**A worked search: basal-plane lattice thermal conductivity at 300 K across crystals of space group P-4m2**

In this example we search 13 crystals of space group P-4m2 for one with a basal-plane lattice thermal conductivity at 300 K of 60 W/(m K), within 7 W/(m K). Each candidate's basal-plane lattice thermal conductivity at 300 K is calculated in turn with PET-OMat-S in UPET 0.3.1.

Earlier calculations give the transverse speed of sound for every candidate, as shown here.

```
candidate  transverse speed of sound (km/s)
Al2AsP                                  3.8
ZnBeS2                                  3.7
B2SbP                                   4.5
ScAlN2                                  4.4
AlBAs2                                  3.8
SiGe3                                   3.3
GaAlP2                                  3.9
Al2CO                                   5.8
B2SbAs                                  4.1
YGaN2                                   2.6
Si7Ge                                   4.7
SiC3                                    8.6
HgCdTe2                                 1.5
```

A helpful pattern from earlier results on crystals of space group P-4m2 is that a higher transverse speed of sound usually comes with a higher basal-plane lattice thermal conductivity at 300 K. We follow it when choosing. Our first calculation is for YGaN2, and it gives 27 W/(m K). That is too low, so we pick a crystal with a higher transverse speed of sound: SiGe3, whose transverse speed of sound is 3.3 km/s. It gives 49 W/(m K). Using a linear estimate from the last two results, the target should lie at a transverse speed of sound of about 3.6 km/s. The nearest candidate left is ZnBeS2, at 3.7 km/s, which gives 27 W/(m K). Against the rule of thumb, ZnBeS2 takes us further from the target. This shows that transverse speed of sound is not the only thing that matters, but we continue. Since the value is too low, we look for a higher transverse speed of sound. ScAlN2 has 4.4 km/s, and its result is 99 W/(m K). The last two results define a straight line that reaches the target at a transverse speed of sound of about 4.0 km/s. B2SbAs, with 4.1 km/s, is the closest of the remaining crystals, and it gives 289 W/(m K). With B2SbAs, we have moved away from the target despite the rule of thumb. The transverse speed of sound alone does not decide the result, and we carry on searching. We are above the target, so we go to Al2AsP, whose transverse speed of sound is lower at 3.8 km/s. This gives 58 W/(m K). This is within the tolerance, so this crystal is the one we were looking for.